We look for a crystal with a formation energy of -0.4163 eV/atom, within 0.0800 eV/atom, among 10 crystals that contain titanium, calculating one candidate after another with PBE in CP2K. The candidates and their known values of mean atomic mass are these:

```
candidate    structure  mean atomic mass (u)
TiSiO4          I4_1md                 23.32
SrTiCuO4          I4mm                 37.58
Ca2TiPbO6       P4/mmm                 43.12
BaTiGe          P4/nmm                 85.94
Mg2TiSnO6           R3                 31.12
Hf2Ti2Si3Ge         Pm                 76.20
HfTi2Pb3O9        Cmmm                 69.32
TiFeO3             R32                 30.34
TiSiO4           P-3m1                 23.32
Ti2SeS           P-6m2                 51.69
```

Looking at earlier results for crystals that contain titanium, a higher mean atomic mass generally comes with a higher formation energy. This trend, limited to crystals that contain titanium, shapes the search.

1. For Mg2TiSnO6, the first crystal calculated, the formation energy is -2.3949 eV/atom.
2. Since the value is below the target, a crystal with a higher mean atomic mass comes next. BaTiGe, whose mean atomic mass is 85.94 u, yields -0.4308 eV/atom.

With that result, the search has found its crystal, after two runs.